## Screening crystals that contain zinc for a specified band gap

Task: search 9 crystals that contain zinc for a band gap of 0.688 eV within 0.100 eV, running PBE in SIESTA for one candidate at a time. Structures: relaxed with PBEsol before the calculations reported here. Known beforehand is the mean atomic mass of every candidate:

| candidate | mean atomic mass (u) |
|---|---|
| ZrZn4Sb2As2 (P4/mmm) | 83 |
| Zn3SnO4 (P3m1) | 47 |
| TiZn (CsCl type) | 57 |
| ZnPdP4 (Pc) | 49 |
| Zn3Pd3GeSn (Pm) | 88 |
| ZnCdC4S4N4 (I-4) | 29 |
| Zn3Ga2O6 (R3m) | 39 |
| Zr2ZnCuSi4 (P-4m2) | 53 |
| La2TiZnO6 (Fm-3m) | 49 |

Guide: in earlier results for crystals that contain zinc, the band gap is mostly smaller where the mean atomic mass is higher. Candidate 1 is TiZn, which gives 0.000 eV. This is too low, so a crystal with a lower mean atomic mass comes next: Zn3SnO4, with a mean atomic mass of 47 u. It gives 0.000 eV. Since the value is too low, Zn3Ga2O6 follows, its mean atomic mass being lower at 39 u. It yields 1.178 eV. Solution. To reach 0.688 eV, the wanted crystal would need a mean atomic mass between 39 u and 47 u, as follows from the results and the search rule. No untried candidate falls in this interval, and the search closes here. The closest value obtained was 1.178 eV, for Zn3Ga2O6.